### Pressure required for a target volume per atom in KLiTa2O6 (R32)

We want to find the pressure that brings the volume per atom of KLiTa2O6 (R32) to 11.850 Å³, within 0.030 Å³. The volume per atom is calculated with r2SCAN, using the unnamed code. Calculations can be run only at the following settings: 0, 2, 4 and 8 GPa.

The search begins at 0 GPa. The result is 12.024 Å³. With the result too high, the choice of the next setting follows from the fact that pressure lowers the volume per atom. Running 4 GPa gives 11.696 Å³. A linear estimate from the last two runs puts the target at about 2.1 GPa. We run the nearest available setting, 2 GPa, and get 11.853 Å³. That is within the accepted range of the target, so the search finishes here.